Adjusting the pressure to obtain the required lattice parameter c in InCd2Ag4Pd (R-3m)

Using SIESTA with PBE, a series of runs is made to locate the pressure at which the lattice parameter c of InCd2Ag4Pd (R-3m) matches 23.19 Å to within 0.03 Å. Runs may be carried out at 0, 1.5, 3, 4.5 and 6 GPa, and at no other settings.

At 6 GPa, the starting point, the result is 22.97 Å. It is known that pressure usually shortens the lattice parameters. With the present value too low, the search therefore moves to 4.5 GPa, which returns 23.08 Å. On a linear estimate from the two most recent runs, the target lies near 3.0 GPa. A run at 3 GPa, the nearest available setting, gives 23.20 Å. With this the target of 23.19 Å is met to within tolerance, and no further runs are needed.